## Selecting a crystal with a target shear modulus from crystals that contain nitrogen

Calculations with r2SCAN in the unnamed code are used to search 11 crystals that contain nitrogen for one whose shear modulus comes to 73 GPa, allowing a deviation of 5 GPa, with one candidate calculated at a time. The table below gives the formation energy of the candidates, taken from earlier calculations.

| candidate | formation energy (eV/atom) |
|---|---|
| Li5MoAs2N (P4/mmm) | −0.54 |
| InN (zinc blende) | −0.08 |
| ScAlGa2N4 (P-42m) | −1.12 |
| GaInN2 (P3m1) | −0.29 |
| NbMo3N4 (P-6m2) | −0.69 |
| Ca3MgC4N8 (R-3m) | −0.96 |
| Sc3AlN4 (C2/m) | −1.92 |
| Zr2HfC2N (P3m1) | −1.42 |
| TiWN (P3m1) | −0.85 |
| AlGaIn4N6 (P3m1) | −0.36 |
| Ta2NbCN2 (Amm2) | −1.05 |

Among crystals that contain nitrogen, a higher formation energy has mostly gone together with a lower shear modulus in earlier results, which provides a guide for the search.

1. The search begins with NbMo3N4, whose shear modulus comes out as 229 GPa.
2. Since this is too high, a crystal with a higher formation energy is taken next: InN, with a formation energy of −0.08 eV/atom, which gives 55 GPa.
3. A linear estimate from the two latest results gives a formation energy of about −0.14 eV/atom for the target, and GaInN2, which at −0.29 eV/atom comes nearest among the remaining crystals, gives 75 GPa.

This crystal thus meets the target of 73 GPa, which concludes the search.